The question was at which biaxial strain in the (001) plane the band gap of MoO3 (P2_1/m) would come to 3.53 eV, with a tolerance of 0.03 eV. Calculations with HSE06 in the unnamed code were used to answer it. The crystal structures had been relaxed beforehand with r2SCAN+rVV10. Runs were limited to 0, +1.5, +3 and +4.5 %, and the answer was sought among these settings only.

The first run, at 0 %, gave 3.29 eV.

The first result, obtained at the end of the available range, was too low. Only one direction was left to search, and +3 % was tried next. It gave 3.72 eV.

Drawing a straight line through the last two results gave about +1.7 % for the target. The run at +1.5 %, the nearest possible setting, gave 3.52 eV.

With this result inside the tolerance, the search was complete after three runs.